For CsGaTe2 (C2/c) I wanted the biaxial strain in the (010) plane at which the density reaches 5.041 g/cm³, within 0.008 g/cm³. I searched for it with PBEsol calculations in GPAW. The available settings are -3, -2, -1 and 0 %. No runs are possible between or beyond these values.

I started at -3 %, which gave 5.091 g/cm³.

The value so far is too high. Since stretching a crystal usually lowers its density, I moved to -2 %, which gave 5.037 g/cm³. Since this lies within the tolerance, no further runs were needed. The search took two runs in total.